**Screening of nitrogen-doped crystals that contain carbon by substitution energy**

We search 13 nitrogen-doped crystals that contain carbon for a substitution energy of -1.499 eV, within 0.090 eV, calculating one candidate at a time with r2SCAN in VASP.

The following table gives each candidate with its change in volume per atom, taken from earlier calculations.

```
candidate   crystal structure                     defect  change in volume (%)
CaC2                     C2/c  N-doped, cell of 24 atoms                -1.966
Si5SnC6                    R3  N-doped, cell of 48 atoms                -0.161
ZrTa2C3                 P-3m1  N-doped, cell of 36 atoms                -0.259
Y2H2C                   P-3m1  N-doped, cell of 30 atoms                -1.616
Sr2Sc2As2C              P-6m2  N-doped, cell of 28 atoms                -0.777
TiTaC2                   R-3m  N-doped, cell of 28 atoms                -0.341
Hf3TiC4                 Pm-3m  N-doped, cell of 32 atoms                -0.387
MoSiC2                 P6_3mc  N-doped, cell of 32 atoms                -0.623
Zr2AlC               P6_3/mmc  N-doped, cell of 32 atoms                -0.768
HfC                 rock salt  N-doped, cell of 32 atoms                -0.435
Ta2C                CdI2 type  N-doped, cell of 27 atoms                -0.359
Cr23C6                  Fm-3m  N-doped, cell of 29 atoms                -0.224
TaNb2SiC4                P3m1  N-doped, cell of 32 atoms                -0.522
```

Among nitrogen-doped crystals that contain carbon, a larger change in volume per atom has mostly gone with a higher substitution energy in earlier results, and the search uses this as a guide.

For the first candidate, N-doped Y2H2C, the substitution energy comes out as -3.014 eV.

Being below the target, this calls for a larger change in volume per atom. N-doped Zr2AlC, at -0.768 %, gives -2.067 eV.

Joining the last two results by a straight line gives about -0.259 % as the change in volume per atom for the target. N-doped ZrTa2C3, with -0.259 %, is nearest among those left and gives -1.452 eV.

This crystal satisfies the tolerance and is the one looked for, and the search concludes after three runs.